**Searching crystals of space group Cc for a target band gap**

Our goal is a band gap of 0.9 eV, within 0.1 eV, among 11 crystals of space group Cc. We run PBEsol in GPAW on one candidate at a time. We did not relax the structures with the same method. They had already been relaxed with r2SCAN. The table below lists the mean atomic mass of each candidate, which is already known.

| candidate | mean atomic mass (u) |
|---|---|
| MgCd2Se3 | 81.0 |
| InP3O9 | 27.1 |
| Ga2TeSeS | 75.6 |
| AlGa2As3 | 65.2 |
| Ga2Se3 | 75.3 |
| Sc4Ga2Ge3O15 | 32.4 |
| Ga3As2P | 65.0 |
| MgZn2S3 | 41.9 |
| AlGa2P3 | 43.2 |
| TaNb3P4 | 72.9 |
| Ca2MgSe3 | 56.9 |

Earlier results for crystals of space group Cc show that those with a higher mean atomic mass mostly have a smaller band gap. We use this to guide the choice.

1. For AlGa2P3, the first crystal we try, the result is 1.6 eV.
2. The value is above the target, so we go to a higher mean atomic mass. Ga3As2P, with 65.0 u, gives 0.9 eV.

Its value is close enough to 0.9 eV, which makes it the crystal we wanted. The search took two runs.